### Finding a crystal with the wanted effective electron mass among crystals that contain lanthanum

Out of 11 crystals that contain lanthanum, I wanted one whose effective electron mass came to 0.53 mₑ within 0.05 mₑ. I ran LDA calculations in FLEUR, one candidate after another. The structures were not relaxed in these runs, as that had already been done with PBEsol.

Values of band gap for all candidates were available from earlier calculations, as follows:

```json
[
  {"candidate": "La2HfPbO6 (R-3)", "band gap (eV)": 2.31},
  {"candidate": "KLaS2 (R-3m)", "band gap (eV)": 2.47},
  {"candidate": "La2LuYO6 (Pm)", "band gap (eV)": 3.85},
  {"candidate": "LaYAl2O6 (R32)", "band gap (eV)": 4.49},
  {"candidate": "LaYBr6 (P-6)", "band gap (eV)": 3.03},
  {"candidate": "NaLaMg4As4 (P2/m)", "band gap (eV)": 0.85},
  {"candidate": "NaLaSO (P4/nmm)", "band gap (eV)": 3.07},
  {"candidate": "NaLaMg4P4 (P2/m)", "band gap (eV)": 0.92},
  {"candidate": "KLaZr2O6 (Pmm2)", "band gap (eV)": 3.19},
  {"candidate": "La2ZrZnO6 (R-3)", "band gap (eV)": 3.75},
  {"candidate": "KLaTe2 (R-3m)", "band gap (eV)": 1.52}
]
```

I relied on a trend seen in earlier results for crystals that contain lanthanum: a larger band gap mostly came with a larger effective electron mass.

First I calculated LaYAl2O6. Its effective electron mass was 1.29 mₑ. The result was above the target, so the next candidate needed a smaller band gap. I chose LaYBr6 (3.03 eV), which gave 1.74 mₑ. The step to LaYBr6 led away from the target, against expectation, so the band gap did not tell the whole story. The search continued. Since the value was too high, I went for NaLaMg4As4, with a smaller band gap of 0.85 eV. It came out at 0.36 mₑ. A straight line through the last two results put the target at a band gap of about 1.12 eV. Of the crystals left, NaLaMg4P4 came nearest (0.92 eV), and it gave 0.42 mₑ. Since the value was too low, I went for KLaTe2, with a larger band gap of 1.52 eV. It came out at 0.54 mₑ. That matched the target of 0.53 mₑ within the tolerance, which made this crystal the answer.